Films that contain indium screened for surface energy

I used MACE-MPA-0 in MACE to find which of 12 films that contain indium reaches a surface energy of 0.529 J/m². The tolerance was 0.020 J/m², and each run covered one candidate.

Each candidate's mean nearest-neighbour distance is known from earlier calculations, as follows:

| candidate | crystal structure | film | mean nearest-neighbour distance (Å) |
|---|---|---|---|
| SrAl2InSb(11-20) | P3m1 | 9.0 Å | 2.887 |
| In3Sb2As(010) | Imm2 | 6.9 Å | 2.725 |
| AlInCu2Se4(11-20) | P-3m1 | 7.9 Å | 2.373 |
| Ga4InAs2P3(11-20) | R3m | 4.0 Å | 2.370 |
| AlGaIn2Sb4(11-20) | P3m1 | 8.9 Å | 2.731 |
| La2ScInO6(010) | P2_1/c | 8.5 Å | 2.157 |
| LiInO2(001) | I4_1/amd | 4.8 Å | 2.178 |
| In2SbP(11-20) | R-3m | 4.0 Å | 2.681 |
| AlIn4SbP4(010) | Cm | 4.2 Å | 2.473 |
| LiInSe2(110) | I-42d | 4.2 Å | 2.591 |
| LiInO(110) | P4/mmm | 8.6 Å | 2.088 |
| AlIn4As2P3(010) | Cm | 8.3 Å | 2.495 |

I went by a trend seen in earlier results for films that contain indium. Those with a larger mean nearest-neighbour distance mostly have a lower surface energy. The search began with AlGaIn2Sb4(11-20). That gives 0.362 J/m². Too low, so I picked LiInSe2(110), whose mean nearest-neighbour distance is smaller at 2.591 Å. Its result is 0.274 J/m². The rule of thumb doesn't hold for LiInSe2(110). Its result moved away from the target, so mean nearest-neighbour distance is not the whole story. Since that is too low, we pick Ga4InAs2P3(11-20), whose mean nearest-neighbour distance is smaller at 2.370 Å. Its result is 0.541 J/m². So this is the crystal that meets 0.529 J/m².